Using UPET with PET-MAD-S 1.6, I determine at which biaxial strain in the (0001) plane the volume per atom of MoP (WC type) is 14.32 Å³, to within 0.02 Å³. My calculations are restricted to the settings -1.5, -1, -0.5 and 0 %, so I cannot evaluate any value in between.

I start at 0 %. The result is 14.42 Å³. The result so far is too high. Since stretching a crystal usually gives it more volume, I move to -0.5 %, which gives 14.32 Å³. With this the target is met, and I close the search after two runs.